A target minimum direct gap: choosing among crystals of space group C2

We look for a minimum direct gap of 1.980 eV, within 0.100 eV, among 11 crystals of space group C2, calculating one candidate at a time with HSE06 in VASP. The crystal structures were relaxed beforehand with another method, r2SCAN.

Here are the candidates with their known mean atomic mass:

| candidate | mean atomic mass (u) |
|---|---|
| K2BiSbO4 | 59 |
| Al2In4Sb3As3 | 92 |
| Sc3Al2InN6 | 32 |
| AuSnAs | 130 |
| Cu5Ag3O4 | 59 |
| Ga2In4Sb3As3 | 99 |
| Sc6AlGaN8 | 30 |
| Ge4PbO9 | 46 |
| HfWO5 | 63 |
| Zn2Si2As3P | 55 |
| Zn2Sn2As3P | 78 |

Earlier results show a rule for crystals of space group C2: if the mean atomic mass is higher, the minimum direct gap is mostly smaller. The choice follows this rule.

Candidate one is Zn2Sn2As3P, and its minimum direct gap is 0.915 eV.

Since the value is too low, the next candidate has a lower mean atomic mass: Zn2Si2As3P with 55 u, giving 1.814 eV.

A straight line through the last two results puts the target at a mean atomic mass of about 51 u. Of the crystals left, Ge4PbO9 (46 u) comes nearest, and it gives 5.432 eV.

The search ends here without a match. From the results so far and the search rule, the crystal we want should have a mean atomic mass between 46 u and 55 u, but none of the untried candidates falls in that range. The closest result was that of Zn2Si2As3P, at 1.814 eV.